The volume per atom of ZrH2 (fluorite) depends on the share of H replaced by O. We seek the setting that gives 10.67 Å³, within 0.10 Å³, using calculations with PBE in VASP. The search is restricted to the settings at which runs can be performed, namely 0, 12.5, 50, 75 and 100 %.

The first run, at 75 %, gives 11.05 Å³. This value is too high. One run alone cannot show which way to go, so we next calculate at 100 %, with the result 11.17 Å³.

The last step went in the wrong direction, so the next run is made on the other side, at 12.5 %. It gives 9.63 Å³. The results at 12.5 % and 75 % lie on either side of the target, so we choose 50 %, which lies between them. This gives 10.65 Å³. The result is within the tolerance, so the target of 10.67 Å³ is met and no further runs are needed.